## Selecting among films that contain cadmium by ionisation energy

Among 12 films that contain cadmium, one with an ionisation energy of 5.565 eV, within 0.050 eV, is wanted. Calculations with LDA in GPAW 26.7.0 treat one candidate at a time. Before these calculations, the structures were relaxed with r2SCAN. The band gap of each candidate has been calculated before. The table that follows reports these results.

| candidate | crystal structure | film | band gap (eV) |
|---|---|---|---|
| Cd2PCl(11-20) | P3m1 | 8.6 Å | 0.7 |
| Cd2HgTeS2(11-20) | P3m1 | 8.6 Å | 1.1 |
| BaCdAsF(100) | P4/nmm | 8.8 Å | 0.8 |
| CdPbTeS(11-20) | R3m | 8.4 Å | 1.1 |
| MgCd2Te2Se(11-20) | P3m1 | 8.9 Å | 1.6 |
| MgZn2CdS4(010) | Cm | 3.9 Å | 3.0 |
| CdHgS2(100) | Pca2_1 | 3.6 Å | 1.4 |
| BeCdHgSe3(11-20) | P3m1 | 6.1 Å | 1.4 |
| CdSiTeC(11-20) | R3m | 7.8 Å | 0.7 |
| CdZnS2(11-20) | P3m1 | 7.9 Å | 2.0 |
| CdHg4S5(100) | Imm2 | 8.3 Å | 0.8 |
| CdS(11-20) | wurtzite | 8.3 Å | 1.7 |

For films that contain cadmium, previous results link the two properties. A larger band gap usually comes with a higher ionisation energy. This guides the choice. Starting with CdHgS2(100), we obtain 5.769 eV. This is too high, so a crystal with a smaller band gap comes next. It is Cd2HgTeS2(11-20), with a band gap of 1.1 eV, and it gives 5.766 eV. The value lies above the target. A smaller band gap is called for, and CdHg4S5(100), at 0.8 eV, gives 5.893 eV. The result for CdHg4S5(100) moved away from the target, against the rule of thumb. The band gap is evidently not all that counts. The search continues. The next candidate, Cd2PCl(11-20), has a smaller band gap of 0.7 eV, since the last result was too high. It gives 5.537 eV. The tolerance is satisfied. The search ends with this crystal.